**Finding the thickness of a film with (110) faces at which MgO (rock salt) reaches a given band gap**

I looked for the thickness of a film with (110) faces at which the band gap of MgO (rock salt) comes to 2.66 eV, within 0.01 eV, using r2SCAN+D4 in VASP. These values rest on structures relaxed with r2SCAN. Settings other than 6, 10.4, 14.9 and 19.3 Å cannot be run.

Run one, at 6 Å: 2.57 eV. With the first run at the limit of the range giving a value that was too low, every remaining setting lies on one side of it. Next in line was 14.9 Å, which gave 2.72 eV.

The target lies between the results at 6 Å and 14.9 Å, so the next run is at 10.4 Å, between them. It gives 2.66 eV. This lies within the tolerance of the target, which ends the search.

Below is each run mentioned so far, in the sequence in which it was carried out.

| thickness (Å) | band gap (eV) |
|---|---|
| 6 | 2.57 |
| 14.9 | 2.72 |
| 10.4 | 2.66 |